## CoPdO2 (R-3m): the thickness of a film with (10-10) faces required for a given mean nearest-neighbour distance

What thickness of a film with (10-10) faces brings the mean nearest-neighbour distance of CoPdO2 (R-3m) to 1.8743 Å, within 0.0004 Å? This was settled by calculations with PBE, using the unnamed plane-wave code. Calculations are restricted to the settings 4.1, 5, 5.8 and 6.6 Å, and no others can be run.

First, a run at 5 Å was made, giving 1.8730 Å. Too low a value was obtained, and one run does not show which way to go. A second run at 4.1 Å gave 1.8671 Å. Since the value moved away from the target, a run on the other side at 5.8 Å followed and gave 1.8741 Å. The tolerance is met by this value, so the search was concluded.